### Screening crystals of two elements by density

The search covers 16 crystals of two elements and seeks a density of 15.16 g/cm³, within 0.50 g/cm³. Each step is one AM05 calculation in SIESTA.

The mean atomic mass of each candidate is already known:

\begin{tabular}{lr}
\hline
candidate & mean atomic mass (u) \\
\hline
YMg (CsCl type) & 56.61 \\
LaMg (CsCl type) & 81.61 \\
WMo (CsCl type) & 139.90 \\
HfW (P4/mmm) & 181.17 \\
CdAg (CsCl type) & 110.14 \\
La2O3 (R-3c) & 65.16 \\
AsP4 (I4/mmm) & 39.76 \\
SrCu5 (P6/mmm) & 67.56 \\
Hg2O (Pn-3m) & 139.06 \\
HfS (WC type) & 105.28 \\
Ge3Sn (P-4m2) & 84.15 \\
HfSi2 (Fddd) & 78.22 \\
TiNi (WC type) & 53.28 \\
Mg2Ge (antifluorite) & 40.41 \\
ZrO2 (Pca2\_1) & 41.07 \\
ScNi2 (cubic Laves) & 54.11 \\
\hline
\end{tabular}

Since earlier results for crystals of two elements mostly pair a higher mean atomic mass with a higher density, the search is guided by the mean atomic mass.

Starting with AsP4, the calculation gives 3.82 g/cm³. The value falls short of the target, so the choice moves to a higher mean atomic mass. WMo (139.90 u) gives 14.94 g/cm³. WMo gives 14.94 g/cm³ and meets the target. In all, two runs were needed.